At what pressure does the band gap of FeC5O5 (C2/c) come to 6.590 eV, within 0.020 eV? Calculations with DD-PBE0 in VASP answer this. The atomic positions and cell shapes were relaxed in advance, using HSE06+D3. The available settings are limited to 0, 0.5, 1 and 1.5 GPa.

The first run, at 1.5 GPa, gives 6.498 eV. The first run already used a setting at one end of the range, and its result came out too low. That leaves only the settings on one side, so the next run uses 1 GPa, which gives 6.588 eV. That is within the tolerance, so the search ends here.